The question here was which of the 10 crystals of space group I4/mmm reaches a volume per atom of 19.4 Å³ to within 0.8 Å³. I used PBE in the unnamed code and calculated the candidates one after the other.

The candidates and their known mean atomic mass are given in the following table.

```
candidate  mean atomic mass (u)
ZnBe2N2                      22
Ge3SnTe4                    106
TiH5                          9
Y3Zr2F                       78
SiGe2N2                      40
ZrH5                         16
RuC2                         42
Ti3Ge4                       62
TiTl2                       152
Si2S                         29
```

For crystals of space group I4/mmm, earlier results suggest that the volume per atom is mostly larger when the mean atomic mass is higher. I used this rule to pick candidates. My first calculation was for ZnBe2N2, with a result of 8.6 Å³. To bring the result up, I went to Ti3Ge4, which has a higher mean atomic mass (62 u). Its result was 16.3 Å³. A linear estimate from the last two results pointed to a mean atomic mass of about 78 u. I picked Y3Zr2F, with 78 u, as the closest remaining crystal and obtained 31.2 Å³. In the end, the search gave no crystal in the range I needed. My results and the search rule placed the wanted mean atomic mass between 62 u and 78 u, and none of the candidates still open to me has a value there. The nearest result I obtained belongs to Ti3Ge4, with 16.3 Å³.